The aim is to find which of 9 crystals that contain selenium has a cohesive energy of 3.30 eV/atom, within 0.10 eV/atom. The cohesive energy is calculated for one candidate at a time, with PBEsol in the unnamed code. For all candidates, the mean atomic mass is known in advance. It is listed in the following table.

| candidate | mean atomic mass (u) |
|---|---|
| SnSe (Cmcm) | 98.84 |
| SeS (Fm-3m) | 55.52 |
| TaSe2 (P-3m1) | 112.96 |
| WSe2 (P-6m2) | 113.93 |
| WSeS (P-3m1) | 98.29 |
| SnSeS (P3m1) | 76.58 |
| CdSe (Fm-3m) | 95.69 |
| TiSeS (P3m1) | 52.97 |
| ZnSe (F-43m) | 72.18 |

Among crystals that contain selenium, a higher mean atomic mass mostly goes with a higher cohesive energy, as earlier results show. The search uses this to choose the next candidate.

1. The first calculation is for SeS. It yields a cohesive energy of 2.94 eV/atom.
2. Being below the target, this calls for a candidate with a higher mean atomic mass. SnSeS, at 76.58 u, gives 3.69 eV/atom.
3. A straight line through the last two results puts the target at a mean atomic mass of about 65.63 u. Of the crystals left, ZnSe comes nearest (72.18 u) and gives 2.97 eV/atom.

The search closes here without a result. The rule that guided it, applied to the values obtained, calls for a mean atomic mass from 72.18 u to 76.58 u. No untried candidate lies in that range. Of the crystals computed, ZnSe came closest, with 2.97 eV/atom.